Question: which of 11 crystals of space group P-3m1 reaches an elastic constant C13 of 17.2 GPa, to within 4.0 GPa? Candidates are run one after another with MACE-MPA-0+D3(BJ) in MACE. The table below lists the formation energy of each candidate, as found in earlier calculations.

```json
[
  {"candidate": "GeSn4Se10", "formation energy (eV/atom)": -0.36},
  {"candidate": "LaAl2BiO6", "formation energy (eV/atom)": -2.73},
  {"candidate": "Ga2TeSe", "formation energy (eV/atom)": -0.44},
  {"candidate": "AlInCu2O4", "formation energy (eV/atom)": -1.65},
  {"candidate": "In2SeS", "formation energy (eV/atom)": -0.55},
  {"candidate": "LaLuO3", "formation energy (eV/atom)": -3.70},
  {"candidate": "Al2CdSnO6", "formation energy (eV/atom)": -2.24},
  {"candidate": "PtSnS4", "formation energy (eV/atom)": -0.50},
  {"candidate": "ScGaCu2O4", "formation energy (eV/atom)": -1.98},
  {"candidate": "LaIn2PO6", "formation energy (eV/atom)": -1.81},
  {"candidate": "LaIn2AsO6", "formation energy (eV/atom)": -1.95}
]
```

The choice is guided by earlier results for crystals of space group P-3m1, where the elastic constant C13 is mostly lower when the formation energy is higher. We start with ScGaCu2O4, which gives 93.1 GPa. The result is above the target, so the next candidate should have a higher formation energy. GeSn4Se10, with −0.36 eV/atom, comes out at 10.6 GPa. A linear estimate from the last two results points to a formation energy of about −0.49 eV/atom. The closest remaining candidate is PtSnS4, at −0.50 eV/atom, and it gives 22.4 GPa. That is too high, so next comes a crystal with a higher formation energy: Ga2TeSe, at −0.44 eV/atom. It gives 14.8 GPa. With 14.8 GPa, Ga2TeSe reaches the target. It took four runs.